Tuning the band gap of AlGaAsP (Pmm2) by biaxial strain in the (100) plane

Goal: find the biaxial strain in the (100) plane at which the band gap of AlGaAsP (Pmm2) reaches 1.85 eV, within 0.01 eV. Calculated with G0W0@r2SCAN in VASP 6.6.1. Crystal structures: relaxed with PBEsol first. The values here were calculated on those. Settings are limited to 0, +0.75, +1.5 and +2.25 %. Other values cannot be run.

Initial setting 0 %. Got 1.96 eV. Too high at the first run, which sat at the edge of the settings. So we can only go one way. The next run uses +0.75 %. Result: 1.91 eV.

By a straight line through the last two points, the target lies at about +1.65 %. The run at +1.5 %, the closest setting available, gives 1.85 eV. This meets the target of 1.85 eV. Done after three runs.

All runs so far, in the order they were made:

```
strain (%)	band gap (eV)
0	1.96
0.75	1.91
1.5	1.85
```